At which biaxial strain in the (001) plane does the density of PtIrSiGe (Pm) come to 13.279 g/cm³? The tolerance is 0.020 g/cm³. To answer this, I ran PET-OMAD-S calculations in UPET. The calculations can only be done at 0, +1.2, +2.4 and +3.6 %.

The first calculation is at 0 %. The result is 13.440 g/cm³.

So far the result is too high. Since stretching a crystal usually lowers its density, the next setting should be +1.2 %. The run with +1.2 % gives 13.292 g/cm³.

The target of 13.279 g/cm³ is met within the tolerance. The search took two runs.